Screening point defects in crystals that contain sulfur for a target change in volume per atom

Target: a change in volume per atom of -0.9 % within 0.2 %, among 12 point defects in crystals that contain sulfur. Each candidate is calculated in turn with PBE+D3(BJ) in Quantum ESPRESSO.

From previous calculations, the candidates have the following distances to the site's neighbours:

```json
[
  {"candidate": "Bi4SeS", "crystal structure": "P-3m1", "defect": "Cl-doped, cell of 36 atoms", "mean distance to neighbours (Å)": 3.01},
  {"candidate": "Ga3InSe2S2", "crystal structure": "P3m1", "defect": "25% Br", "mean distance to neighbours (Å)": 2.76},
  {"candidate": "BiSbTe2S", "crystal structure": "R3m", "defect": "Br-doped, cell of 35 atoms", "mean distance to neighbours (Å)": 3.13},
  {"candidate": "SnSeS", "crystal structure": "P3m1", "defect": "20% Br", "mean distance to neighbours (Å)": 2.96},
  {"candidate": "Ga4Te2SeS", "crystal structure": "P3m1", "defect": "Sb-doped, cell of 32 atoms", "mean distance to neighbours (Å)": 2.62},
  {"candidate": "Hg4TeSe2S", "crystal structure": "Amm2", "defect": "25% Cu", "mean distance to neighbours (Å)": 2.45},
  {"candidate": "Cd2SeS", "crystal structure": "P3m1", "defect": "25% Ga", "mean distance to neighbours (Å)": 2.51},
  {"candidate": "In4Te2SeS", "crystal structure": "P3m1", "defect": "Sb-doped, cell of 32 atoms", "mean distance to neighbours (Å)": 2.79},
  {"candidate": "CuBiSCl2", "crystal structure": "Cmcm", "defect": "I-doped, cell of 30 atoms", "mean distance to neighbours (Å)": 2.79},
  {"candidate": "BiSBr", "crystal structure": "Pnma", "defect": "Ge-doped, cell of 24 atoms", "mean distance to neighbours (Å)": 2.64},
  {"candidate": "GaInSeS", "crystal structure": "P3m1", "defect": "25% Sb", "mean distance to neighbours (Å)": 2.76},
  {"candidate": "Ga4SeS3", "crystal structure": "P3m1", "defect": "25% Zn", "mean distance to neighbours (Å)": 2.30}
]
```

In earlier results for point defects in crystals that contain sulfur, distances to the site's neighbours and changes in volume per atom mostly rise together: a larger distance to the site's neighbours usually means a larger change in volume per atom. This guides the choice.

1. For SnSeS with 20% Br, the first candidate, change in volume per atom is 2.9 %.
2. The result is too high, which points to a smaller distance to the site's neighbours. The next candidate is therefore Ga3InSe2S2 with 25% Br, with a distance to the site's neighbours of 2.76 Å, and it gives 0.4 %.
3. By a straight line through the last two results, the target lies near a distance to the site's neighbours of 2.66 Å. Ge-doped BiSBr, at 2.64 Å, comes nearest and gives -0.8 %.

This crystal is the one looked for, and the search ends here.